Using HSE06@PBE in GPAW 26.7.0, we looked for the biaxial strain in the (100) plane at which the minimum direct gap of Al5InN6 (Cm) equals 3.937 eV to within 0.006 eV. The geometries were taken from an earlier relaxation with r2SCAN. Runs are only possible at the following settings: -1.2, 0, +1.2 and +2.4 %.

The search begins at 0 %, where the value is 3.916 eV. This is too low, and a single run does not tell us which way to go, so a second run is made at +2.4 %. It gives 3.823 eV. The last step went the wrong way, so the next run is on the other side, at -1.2 %. It gives 3.936 eV. This lies within the tolerance of the target, so the search ends here, after three runs.

The runs discussed so far are summarised below, from first to last.

| strain (%) | minimum direct gap (eV) |
|---|---|
| 0 | 3.916 |
| 2.4 | 3.823 |
| -1.2 | 3.936 |